# Determination of the strain along [11-20] under uniaxial stress that yields a target transverse strain in NbMo3C2N2 (P3m1)

For NbMo3C2N2 (P3m1), the strain along [11-20] under uniaxial stress is sought at which the transverse strain comes to -0.34 %, with a tolerance of 0.04 %. The runs are PBEsol calculations performed in VASP. The available runs are restricted to -1.6, -0.8, +0.8 and +1.6 %, and no intermediate settings can be computed.

The search begins at -1.6 %, where the value is 0.37 %. The current value is too high. It is known that a crystal that is stretched in one direction usually shrinks across it. The search therefore moves to -0.8 %, which yields 0.18 %. A straight line through the last two runs reaches the target at about +1.39 %. The nearest available setting, +1.6 %, gives -0.34 %. This value meets the target of -0.34 % within the tolerance, and no further run is needed.